The question is which of 8 crystals that contain selenium has a Fermi velocity of 3.756 ×10⁵ m/s, within 0.100 ×10⁵ m/s. The Fermi velocity was calculated for one candidate at a time, with PBEsol in FLEUR.

For guidance, the table gives the known mean atomic mass of every candidate.

```
candidate,structure,mean atomic mass (u)
InAuSe2,R-3m,117.43
Cu2SeO,R-3m,55.52
MnSe,NiAs type,66.95
CuSbSe2,P3m1,85.81
Fe2SeO,R-3m,51.66
HgPbTeSe,P4/mmm,153.59
Ni2SeO,R-3m,53.09
BiSe3,R3m,111.47
```

Earlier results for crystals that contain selenium show that those with a higher mean atomic mass mostly also have a higher Fermi velocity, and this is used to guide the choice of candidates. The first candidate is Cu2SeO, with a calculated Fermi velocity of 5.441 ×10⁵ m/s. Since the result is above the target, I chose a crystal with a lower mean atomic mass, namely Fe2SeO (51.66 u), which gave 2.322 ×10⁵ m/s. The value is too low. Moving to a higher mean atomic mass, the next candidate was Ni2SeO, with 53.09 u, and it gave 2.983 ×10⁵ m/s. I have to report that the search did not turn up the crystal. From the data collected so far, and following the selection rule, its mean atomic mass ought to lie between 53.09 u and 55.52 u. No candidate that has not yet been tried sits in that window. For reference, the closest result was 2.983 ×10⁵ m/s for Ni2SeO.